A target Fermi velocity sought within crystals of space group Fm-3m

This entry records the search for a crystal, among 12 crystals of space group Fm-3m, with a Fermi velocity of 7.069 ×10⁵ m/s, within 0.300 ×10⁵ m/s. The Fermi velocity is calculated with PBEsol in CP2K, one candidate at a time. The following table lists the volume per atom of the candidates, taken from previous calculations.

| candidate | volume per atom (Å³) |
|---|---|
| VMo3 | 14.84 |
| TiMo3 | 15.36 |
| Sr3Ga | 37.22 |
| TaMo3 | 15.96 |
| Au3Bi | 20.17 |
| Ru3Si | 13.32 |
| TiW3 | 15.52 |
| Os3Si | 13.76 |
| In3Ge | 24.40 |
| V3Mo | 13.52 |
| V3W | 13.62 |
| Mo3Si | 14.62 |

Earlier results for crystals of space group Fm-3m show that those with a larger volume per atom mostly have a higher Fermi velocity. This trend guides the choice of the next candidate.

The first candidate is Au3Bi, whose Fermi velocity comes out as 10.680 ×10⁵ m/s.

Too high, so Ru3Si is tried next, with a smaller volume per atom of 13.32 Å³. Its result is 2.437 ×10⁵ m/s.

A straight line through the last two results puts the target at a volume per atom of about 17.17 Å³. Among the remaining candidates, TaMo3 comes nearest, with 15.96 Å³, and it gives 6.994 ×10⁵ m/s.

The deviation from the target is within the tolerance, which identifies this crystal as the one sought.